The aim of this series of runs is to find the pressure at which the lattice parameter a of GaInO3 (C2/m) reaches 10.856 Å, within 0.060 Å. Each run is a PBEsol calculation in the unnamed code. Runs can be carried out at 0, 4, 8 and 16 GPa and at no other settings.

The initial run is made at 16 GPa and gives 10.719 Å. The value so far was too low, and since pressure usually shortens the lattice parameters, the search moved to 4 GPa, which gave 11.126 Å. The results at 4 GPa and 16 GPa bracket the target. The next calculation is therefore done at 8 GPa, in between, and yields 11.003 Å. No available setting gives a result within the tolerance of the target. The two neighbouring settings 8 GPa and 16 GPa bracket 10.856 Å, and the closer of them, 16 GPa, gives 10.719 Å. A straight line between their results would reach the target at about 12.1 GPa.